At which share of Se replaced by S does the volume per atom of WSe2 (P6_3/mmc) come to 17.6 Å³, within 0.1 Å³? The question was answered with PET-OMat-S+D3(BJ) calculations carried out in UPET 0.3.1. Runs are available at 0, 12.5, 50, 87.5 and 100 % and at no other settings, which means the setting in question can only be one of these.

Starting at 12.5 %, the calculation gives 19.7 Å³.
This is too high, and since one run alone does not show which way to go, a second run is made at 50 %, giving 18.8 Å³.
Since the step was in the right direction yet too small, the next setting, 87.5 %, lies further on. It gives 17.9 Å³.
A linear estimate from the last two results places the target near 100 %. The closest setting available is 100 %, where the value is 17.6 Å³.
This satisfies the tolerance, and the search is complete.

For reference, the runs discussed so far are listed below in chronological order.

| share replaced (%) | volume per atom (Å³) |
|---|---|
| 12.5 | 19.7 |
| 50 | 18.8 |
| 87.5 | 17.9 |
| 100 | 17.6 |